# Which of the films that contain silver reaches a target ionisation energy

Which of 11 films that contain silver has an ionisation energy of 7.4 eV, within 0.1 eV? We calculate the ionisation energy candidate by candidate with r2SCAN in the unnamed plane-wave code. For each candidate, the mean nearest-neighbour distance is known from earlier calculations. The table lists these values.

| candidate | crystal structure | film | mean nearest-neighbour distance (Å) |
|---|---|---|---|
| AgSbS(100) | Pnma | 6.2 Å | 2.4399 |
| Na3Ag2Cl5(010) | Immm | 11.0 Å | 2.7447 |
| Li5Zn7Ag2P7(110) | – | 14 Å, Ag at the surface | 2.4541 |
| AgIO4(001) | I4_1/a | 11.7 Å | 1.9041 |
| Ag2O3(010) | Fdd2 | 6.5 Å | 1.9658 |
| GaInAg2Se4(100) | I-4 | 6.0 Å | 2.4306 |
| Ag2SiTe3(010) | Cmc2_1 | 7.6 Å | 2.5582 |
| GaAgBrN(11-20) | R3m | 8.3 Å | 2.0916 |
| AlAgSe2(110) | I-42d | 4.3 Å | 2.3911 |
| AgCl(110) | rock salt | 3.9 Å | 2.5834 |
| Ag2S3(100) | Fdd2 | 12.0 Å | 2.2214 |

Among films that contain silver, a larger mean nearest-neighbour distance has mostly gone together with a lower ionisation energy in earlier results, and the search makes use of this.

We start with Na3Ag2Cl5(010). The calculation gives 5.6 eV. This is too low, so we take a crystal with a smaller mean nearest-neighbour distance next: Ag2S3(100), whose mean nearest-neighbour distance is 2.2214 Å. It gives 5.6 eV. Since the result is too low, we go to a smaller mean nearest-neighbour distance: AgIO4(001), at 1.9041 Å, gives 7.4 eV. The value meets the target of 7.4 eV within the tolerance, so this crystal is the one we want.